Question for this entry: which of the 14 crystals of space group Pm-3m reaches a transverse speed of sound of 3.31 km/s (within 0.10 km/s)? Each candidate gets its own PBEsol calculation in VASP.

Here is the mean nearest-neighbour distance of each candidate, as known from earlier work:

| candidate | mean nearest-neighbour distance (Å) |
|---|---|
| CsNa3Cl4 | 3.08 |
| Li3AgBr4 | 2.77 |
| YB6 | 1.82 |
| CaPb3Se4 | 3.03 |
| Ca4SeS3 | 2.85 |
| K4Br3Cl | 3.24 |
| GaFe3N | 2.02 |
| CeIr3B | 2.29 |
| CsLi3Br4 | 3.14 |
| NaLi3F4 | 2.11 |
| KNa3H4 | 2.53 |
| Sr3MgO4 | 2.49 |
| Ca3PN | 2.53 |
| KLi3I4 | 3.15 |

From what I have seen before for crystals of space group Pm-3m, the transverse speed of sound tends to fall as the mean nearest-neighbour distance rises. I pick candidates on that basis. First run: CsLi3Br4, with a transverse speed of sound of 1.68 km/s. That falls short, so I went to a smaller mean nearest-neighbour distance with Sr3MgO4 (2.49 Å): 3.73 km/s. That is too high, so next is a crystal with a larger mean nearest-neighbour distance: Li3AgBr4, at 2.77 Å. It gives 1.88 km/s. The result is below the target, so I picked KNa3H4, with a smaller mean nearest-neighbour distance of 2.53 Å. Result: 3.38 km/s. That matches 3.31 km/s within tolerance, so I have my crystal.